**Ionisation energy among films with (001) faces**

For 11 films with (001) faces, the ionisation energy is calculated successively with HSE06@PBE in GPAW 26.7.0 until one is found with a value of 5.5 eV, within 0.2 eV. Prior to these calculations, the structures were relaxed with PBE.

Previous calculations have established the band gap of each candidate, and these values are summarized in the table.

\begin{tabular}{lrrr}
\hline
candidate & crystal structure & film & band gap (eV) \\
\hline
AlPO4(001) & P2\_1 & 4.5 Å & 7.36 \\
Bi2Se3(001) & Pnma & 5.7 Å & 1.18 \\
Ag2CO3(001) & P2\_1/m & 5.0 Å & 2.90 \\
MgH2(001) & rutile & 9.0 Å & 4.50 \\
SiGeO4(001) & P2\_1/c & 9.4 Å & 4.44 \\
WPbO4(001) & I4\_1/a & 12.2 Å & 4.63 \\
ZnP2O6(001) & C2/c & 9.5 Å & 4.34 \\
SrTe2(001) & Pa-3 & 11.9 Å & 2.25 \\
Si2Ge(001) & C2/c & 16.2 Å, H-capped & 1.17 \\
SrO(001) & rock salt & 15.6 Å & 3.82 \\
CsBSe3(001) & P2\_1/c & 12.2 Å & 2.54 \\
\hline
\end{tabular}

The choice of candidates rests on earlier findings for films with (001) faces, according to which their band gaps and ionisation energies mostly increase together.

Starting with WPbO4(001), the calculated ionisation energy amounts to 8.2 eV. This result is too high, so a crystal with a smaller band gap is taken next: SrTe2(001), whose band gap is 2.25 eV. It gives 5.4 eV. This crystal is therefore the one sought, and the search concludes.